# On the biaxial strain in the (001) plane required for a given band gap of SrSe (rock salt)

Calculations with PBEsol, performed in GPAW 26.7.0, are used to determine the biaxial strain in the (001) plane at which SrSe (rock salt) attains a band gap of 1.930 eV, to within 0.010 eV. The set of settings at which calculations were possible is limited to -3.6, -2.4, -1.2 and 0 %.

At 0 %, the initial run yields 2.067 eV. A value that is too high at an extreme setting leaves only one direction open. Accordingly, -1.2 % was examined next, and it gave 2.004 eV. On a linear estimate from the last two points, the target should be reached at roughly -2.6 %. At -2.4 %, the nearest setting available, the calculation gives 1.936 eV. Since this agrees with the target of 1.930 eV to within the tolerance, the search concludes after three runs.